For KNbO3 (cubic perovskite), the strain along [111] under uniaxial stress giving a minimum direct gap of 2.16 eV (within 0.01 eV) is determined by PBE calculations in ABINIT 10.8.3. Runs can be made at -2.4, -1.6, -0.8 and 0 % and at no other settings.

Starting at 0 %, the result is 2.20 eV.

With the value of the first run too high at the extreme setting, the search can proceed in one direction only. It continues with -0.8 %, giving 2.16 eV.

This satisfies the target within tolerance, and the search ends.